We determine the biaxial strain in the (0001) plane for which the mean nearest-neighbour distance of NbTeSe (P3m1) comes to 2.6638 Å, within 0.0008 Å, by a sequence of calculations with PBE+D3(BJ) in GPAW. At settings other than -3.6, -2.4, -1.2 and 0 %, no runs could be done.

At 0 %, the first calculation yields 2.6709 Å.
The current result is too high, and stretching a crystal usually moves its atoms apart. This fixes the side on which the next setting is chosen. At -1.2 % the calculation gives 2.6634 Å.
The result therefore agrees with the target of 2.6638 Å within the tolerance, and no further run is needed.
A value of exactly 2.6638 Å corresponds, by interpolation, to about -1.14 %.